Selection of a crystal with a prescribed mean nearest-neighbour distance from crystals of space group I4mm

The aim is to identify, among 11 crystals of space group I4mm, a crystal whose mean nearest-neighbour distance is 2.46 Å to within 0.02 Å. Candidates are calculated one after another with PBE using VASP.

The candidates and their known mean atomic mass are as follows.

\begin{tabular}{lr}
\hline
candidate & mean atomic mass (u) \\
\hline
Zn2Fe3RuGe2 & 68.1 \\
ScIrSi3 & 64.3 \\
LaGaNi2Si & 70.8 \\
Pt3IrSi4 & 111.2 \\
Ga4BiSb3 & 106.6 \\
BaCu2PI & 84.5 \\
LaRhSi3 & 65.2 \\
NiIrRuSi6 & 57.8 \\
Au6Pt6WMo3 & 176.5 \\
WSnSe5 & 99.6 \\
YTlPdO4 & 66.2 \\
\hline
\end{tabular}

In earlier results for crystals of space group I4mm, the mean nearest-neighbour distance was mostly larger when the mean atomic mass was higher. This tendency is used to select among the candidates.

The first calculation, for Ga4BiSb3, yields 2.86 Å. To bring the result down, a crystal with a lower mean atomic mass is chosen, namely NiIrRuSi6 at 57.8 u, and it yields 2.41 Å. The straight line through the two most recent results reaches the target at a mean atomic mass of about 63.2 u. ScIrSi3, whose mean atomic mass of 64.3 u is nearest, yields 2.46 Å. With this result the target of 2.46 Å is met within the tolerance, and this crystal is therefore the answer.